Here we look for a share of Sb replaced by Bi that brings the transverse speed of sound of Li3Sb (Fm-3m) to 2.565 km/s. The tolerance is 0.030 km/s. The runs use PET-OMAD-S in UPET 0.3.1. Only a fixed set of settings can be run: 0, 33.3, 66.7 and 100 %.

The first run, at 66.7 %, gives 2.087 km/s.

This is below the target. One point alone shows no direction, so we add a run at 100 %. It gives 1.922 km/s.

Wrong direction. We go to the other side, to 33.3 %, and get 2.291 km/s.

That step went the right way, but not far enough. The next run is at 0 %, further on. It gives 2.554 km/s.

Good, that is within the tolerance. No more runs are needed.